ZnS (zinc blende): finding the biaxial strain in the (111) plane that gives the wanted minimum direct gap

For ZnS (zinc blende), which biaxial strain in the (111) plane gives a minimum direct gap of 3.804 eV? A result within 0.003 eV counts. We find out with mBJ in VASP. We did not relax the structures with the same method. That step was done with PBEsol. Pick from -1, -0.5, 0, +0.5 and +1 %. Those are the only settings we can run.

We start at 0 %. The result is 3.797 eV. We are below the target, but one run gives no direction. The second run, at -1 %, gives 3.812 eV. A straight line through the last two points meets the target at roughly -0.47 %. So we try -0.5 % next. The result is 3.804 eV. That is within the tolerance, so the search stops here.

All the runs above are gathered in the next table. The order is the order in which they were run.

| strain (%) | minimum direct gap (eV) |
|---|---|
| 0 | 3.797 |
| -1 | 3.812 |
| -0.5 | 3.804 |